## Pressure required for a target static permittivity of Na4Br3Cl (Pm-3m)

The pressure is sought at which Na4Br3Cl (Pm-3m) has a static permittivity of 6.23 within 0.05. Each run is a PBEsol calculation in Quantum ESPRESSO 7.5. Settings other than 0, 0.5, 1, 1.5 and 2 GPa are not available.

Starting at 0.5 GPa gives 6.68. This is too high, and one run does not show which way to go, so a second run follows at 0 GPa. It gives 7.15. The last two runs, joined by a straight line, reach the target at about 0.98 GPa. The run at 1 GPa, the nearest setting, yields 6.34. Right direction, too short a step. The next run, further on at 2 GPa, gives 5.84. The target lies between the results at 1 GPa and 2 GPa, so the next run is at 1.5 GPa, between them. It gives 6.07. The search ends without a match. Settings 1 GPa and 1.5 GPa are neighbours whose results bracket 6.23, yet both fall outside the tolerance. Closest is 1 GPa, at 6.34, and a straight line between the two results meets the target near 1.20 GPa.